### Searching crystals of the Cu3Au type for a target linear thermal expansion coefficient at 300 K

Among 11 crystals of the Cu3Au type, we seek one whose linear thermal expansion coefficient at 300 K is 15.5 ×10⁻⁶/K, within 0.3 ×10⁻⁶/K. Calculations with PET-OMAD-S in UPET 0.3.1 check the candidates one at a time.

For each candidate, the bulk modulus comes from earlier calculations. They are listed here.

| candidate | bulk modulus (GPa) |
|---|---|
| ZrAl3 | 95.42 |
| Pd3Pt | 220.45 |
| PtIr3 | 326.09 |
| Ag3Au | 122.77 |
| YPb3 | 53.35 |
| TaRh3 | 268.14 |
| VRh3 | 267.13 |
| NbRh3 | 249.12 |
| InAg3 | 93.88 |
| LuIn3 | 62.78 |
| AgAu3 | 145.24 |

Earlier results for crystals of the Cu3Au type show a pattern. Those with a higher bulk modulus mostly have a smaller linear thermal expansion coefficient at 300 K. This guides the choice of the next candidate.

The search begins with NbRh3. The calculation gives 8.6 ×10⁻⁶/K.

To bring the value up, we need a lower bulk modulus. ZrAl3 has 95.42 GPa and gives 14.4 ×10⁻⁶/K.

A linear estimate puts the ideal bulk modulus at about 66.27 GPa. Among those left, LuIn3 is nearest with 62.78 GPa. It gives 15.5 ×10⁻⁶/K.

This crystal is the one that was sought, and the search stops.